Finding a crystal with a set electron affinity among films with (11-20) faces that contain selenium

Out of 11 films with (11-20) faces that contain selenium, we want the one with an electron affinity of 2.87 eV within 0.05 eV. The electron affinity comes from r2SCAN calculations in the unnamed code, done candidate by candidate.

Earlier calculations give the band gap for each candidate, as listed below.

| candidate | crystal structure | film | band gap (eV) |
|---|---|---|---|
| MgZnSeS(11-20) | P3m1 | 8.1 Å | 3.22 |
| Li5Ga5Te8Se2(11-20) | – | 11 Å, Se at the surface | 1.10 |
| ZnInAsSe(11-20) | R3m | 16.7 Å | 1.21 |
| SnPbSe2(11-20) | R-3m | 17.3 Å | 0.78 |
| Mg2Hg2SeS3(11-20) | R3m | 8.4 Å | 2.00 |
| MgSe(11-20) | wurtzite | 6.3 Å | 3.41 |
| Mg2Zn3TeSe4(11-20) | R3m | 8.2 Å | 2.61 |
| Mg4Se3S(11-20) | P-6m2 | 4.5 Å | 3.23 |
| MgZn4SeS4(11-20) | R3m | 3.9 Å | 3.17 |
| Pb5Te2Se2S(11-20) | R3m | 8.8 Å | 1.41 |
| Pb5Te3Se2(11-20) | R-3m | 8.9 Å | 1.26 |

Among films with (11-20) faces that contain selenium, a larger band gap mostly goes with a smaller electron affinity, according to earlier results. This tells us where to look first.

The first candidate is Pb5Te3Se2(11-20). Its electron affinity comes out as 3.64 eV.

The result is above the target. We move to a larger band gap and pick Mg2Zn3TeSe4(11-20) (2.61 eV), which gives 3.43 eV.

That is too high, so next we take a crystal with a larger band gap: MgSe(11-20), whose band gap is 3.41 eV. It gives 2.89 eV.

This is within the tolerance, so the search ends with this crystal after three runs.